### Finding the biaxial strain in the (0001) plane at which ScInN2 (R-3m) reached a chosen maximum zone-centre phonon frequency without LO shift

For ScInN2 (R-3m), the biaxial strain in the (0001) plane was varied to bring the maximum zone-centre phonon frequency without LO shift to 591.3 cm⁻¹, within 1.0 cm⁻¹. Each run was a PBEsol calculation in the unnamed code. Runs were possible only at the settings -2.4, -1.6, -0.8 and 0 %, so the calculations were limited to these values.

A first run was made at -1.6 %. It gave 600.5 cm⁻¹.
The value was above the target. Since one run could not show the direction, a second run was made at 0 %, which gave 581.1 cm⁻¹.
From a straight line through the two most recent runs, the target lay at about -0.84 %. The next run was made at -0.8 %, the nearest available setting, and gave 590.8 cm⁻¹.
As this was close enough to 591.3 cm⁻¹, the search was finished.